To find a crystal with a formation energy of -2.3023 eV/atom, within 0.1000 eV/atom, among 10 crystals that contain hafnium, we calculate the formation energy of the candidates one by one, with PBE in CP2K.

The table below gives the mean nearest-neighbour distance of the candidates, as found in earlier calculations.

| candidate | mean nearest-neighbour distance (Å) |
|---|---|
| HfWSi2O8 (Pm) | 1.875 |
| HfSnS4 (Pc) | 2.571 |
| BaSr2Hf3O9 (P4/mmm) | 2.237 |
| ZrHfRe2Si2 (P-62m) | 2.588 |
| HfMoPbO6 (F-43m) | 2.049 |
| HfTi2VSi4 (Pmm2) | 2.574 |
| CaHfMoO6 (F-43m) | 2.034 |
| HfO2 (P4_2/mnm) | 2.086 |
| Hf2N (rutile) | 2.230 |
| HfWCN (P3m1) | 2.214 |

We are guided by earlier results for crystals that contain hafnium, in which those with a larger mean nearest-neighbour distance mostly show a higher formation energy. First we calculate HfWCN and obtain -0.6993 eV/atom. Since the value is too high, we pick a candidate with a smaller mean nearest-neighbour distance. That is CaHfMoO6, at 2.034 Å, which yields -2.6666 eV/atom. The straight line through the two most recent results meets the target at a mean nearest-neighbour distance near 2.067 Å. So HfMoPbO6 is next, at 2.049 Å, and it gives -2.2419 eV/atom. The calculation for HfMoPbO6 gives -2.2419 eV/atom, close enough to -2.3023 eV/atom, and we stop after three runs.